We look for the thickness of a film with (001) faces at which TiC (rock salt) has a surface energy of 2.039 J/m², within 0.008 J/m², using PBEsol in VASP 6.6.1. Keep in mind that runs can be done only at 4.3, 8.6, 12.9 and 17.2 Å.

Our first run is at 8.6 Å. It yields 1.912 J/m². This is too low, and one run does not tell us which way to go. A second run at 17.2 Å gives 1.872 J/m². This step went in the wrong direction, so the next run is at 4.3 Å, on the other side. The result is 2.036 J/m². The result lies within the tolerance, and the search is done after three runs.

Here is the full list of runs, kept in the order in which they were made.

<table>
<tr><th>thickness (Å)</th><th>surface energy (J/m²)</th></tr>
<tr><td>8.6</td><td>1.912</td></tr>
<tr><td>17.2</td><td>1.872</td></tr>
<tr><td>4.3</td><td>2.036</td></tr>
</table>